Which of 11 crystals that contain aluminium has a Debye temperature of 247 K, within 10 K? Debye temperature is calculated one candidate at a time with r2SCAN in the unnamed code.

Known mean atomic mass of the candidates:

| candidate | structure | mean atomic mass (u) |
|---|---|---|
| TiTaAl2 | Pmmm | 70.70 |
| AlGa3In2Sb6 | P3m1 | 99.70 |
| InAlN2 | P-4m2 | 42.45 |
| TiTaAl2 | P4/mmm | 70.70 |
| Al2FeRh | Heusler | 53.18 |
| Al5InAs6 | Pmm2 | 58.27 |
| Sc2AlGaN4 | Cm | 30.33 |
| TiAlRuW | F-43m | 89.94 |
| AlGa2In3As6 | P3m1 | 80.03 |
| Al2GaCd3Bi3Te3 | Cm | 122.55 |
| AlGa2In3N6 | P3m1 | 49.58 |

For crystals that contain aluminium, earlier results link a higher mean atomic mass mostly to a lower Debye temperature, which guides the next choice.

First candidate: TiAlRuW, Debye temperature 334 K. The result is too high, so AlGa3In2Sb6 follows, its mean atomic mass higher at 99.70 u. Result 241 K. It is within tolerance, so this is the crystal sought.